**Searching among crystals with the antifluorite structure that contain tin for a wanted volume per atom**

The goal is to find which of 9 crystals with the antifluorite structure that contain tin has a volume per atom of 67.08 Å³, within 0.30 Å³. The volume per atom is calculated with PBE in VASP 6.6.1, one candidate at a time.

The table below shows the known mean atomic mass of each candidate.

```
candidate,mean atomic mass (u)
Mg2Sn,56
Ag2Sn,111
Cs2Sn,128
Ge2Sn,88
Sn2Se,105
Sn2F,85
Sn2C,83
Li2Sn,44
Sn2S,90
```

We use a trend to guide the search. For crystals with the antifluorite structure that contain tin, earlier results link a higher mean atomic mass to a larger volume per atom in most cases.

The search begins with Sn2C. Its volume per atom is 21.25 Å³.

This result is too low. So the next candidate should have a higher mean atomic mass. I chose Cs2Sn, with a mean atomic mass of 128 u. It gives 67.11 Å³.

This crystal meets the target. No further candidates need to be checked.